Search over thickness of a film with (001) faces for a target minimum direct gap of HfO2 (I4_1/amd)

For HfO2 (I4_1/amd), the thickness of a film with (001) faces is sought at which the minimum direct gap equals 3.98 eV to within 0.01 eV. The runs were made in VASP with PBE. All calculations were performed on structures previously relaxed with PBEsol. Calculations can be carried out only at the following settings: 5.2, 7.8, 10.5 and 13.1 Å.

A first run was made at 13.1 Å, giving 3.71 eV. As the value from the first run, made at the edge of the available settings, was too low, only settings on one side are left to be considered. The run with 10.5 Å gives 3.76 eV.

The next run was made further along, at 5.2 Å, because the last step had not gone far enough. It gave 3.98 eV. The result lies within the tolerance of the target, and no further runs are made. In total, three runs were required.

A summary of all runs is given below, arranged in the order of their execution.

| thickness (Å) | minimum direct gap (eV) |
|---|---|
| 13.1 | 3.71 |
| 10.5 | 3.76 |
| 5.2 | 3.98 |